What we set out to find was the pressure that brought the volume per atom of CdSnS2 (P4mm) to 23.91 Å³ within 0.10 Å³, using rev-vdW-DF2 calculations in VASP 6.6.1. Only the settings 0, 0.5, 1 and 2 GPa are admissible for the calculations.

We started at 0 GPa and got 24.39 Å³.
At this point the value was too high. We knew that pressure lowers the volume per atom, so we moved to 0.5 GPa, which gave 23.88 Å³.
That fell inside the tolerance, and we were done after two runs.